We determine, with revTPSS calculations in VASP, the biaxial strain in the (001) plane that brings the density of Si4GeSn3 (Cmm2) to 4.438 g/cm³ within 0.006 g/cm³. The available settings are limited to -0.8, 0, +0.8 and +1.6 %.

A first calculation at +0.8 % gives 4.357 g/cm³. It is known that stretching a crystal usually lowers its density. With the value so far too low, the search moves to −0.8 %, which yields 4.436 g/cm³. With this result inside the tolerance, the search is complete after two runs.